Target: density of CrMo3Se4S4 (P3m1) at 5.62 g/cm³ ± 0.01 g/cm³. Variable: strain along [11-20] under uniaxial stress. Method rVV10, program unnamed. Runs are available only at -1.6, -0.8, 0, +0.8 and +1.6 %.

The first calculation, at 0 %, gives 5.57 g/cm³. −0.8 % was chosen next because stretching a crystal usually lowers its density and the value so far is too low. It gives 5.60 g/cm³. From a linear fit to the last two runs, target near −1.33 %. Closest setting −1.6 % gives 5.62 g/cm³. This is within the tolerance around the target of 5.62 g/cm³, so the search ends here after three runs.